Sought here is the pressure at which YTaO4 (P-4m2) attains a band gap of 4.310 eV, within 0.004 eV, as calculated with HSE06@PBE in GPAW. With r2SCAN, the crystal structures had been relaxed prior to the calculations reported here. At present, runs can be set up at 0, 2.5, 5, 7.5 and 10 GPa only.

A first run at 0 GPa results in 4.391 eV. Because the opening run already used the outermost setting and came out too high, the search could move in one direction only. The next run used 5 GPa, with the result 4.370 eV.

At 7.5 GPa, beyond the last setting in the same direction, the result is 4.343 eV. A straight line through the last two runs reaches the target at about 10.6 GPa. The nearest available setting is 10 GPa, which gives 4.310 eV. Since the result falls within the tolerance of the target, the search ends.